Calculations with PBE in Quantum ESPRESSO 7.5 are used to establish the thickness of a film with (11-20) faces that gives GaAlN2 (P3m1) an electron affinity of 3.58 eV, to within 0.02 eV. No settings other than 4.8, 6.3, 7.9 and 9.5 Å are available for runs.

The search is begun at 6.3 Å, where 3.67 eV is found.

This is too high. Since one run does not show which direction to take, a second run is made at 4.8 Å, giving 3.92 eV.

Since the last step increased the distance to the target, the search is turned to 7.9 Å, where 3.64 eV is obtained.

The change was in the right direction but too small. A run further on, at 9.5 Å, gives 3.58 eV.

The tolerance is met, and no further runs are needed. In all, four runs were made.

In the table below, each run is given in the order in which it was performed.

\begin{tabular}{lr}
\hline
thickness (Å) & electron affinity (eV) \\
\hline
6.3 & 3.67 \\
4.8 & 3.92 \\
7.9 & 3.64 \\
9.5 & 3.58 \\
\hline
\end{tabular}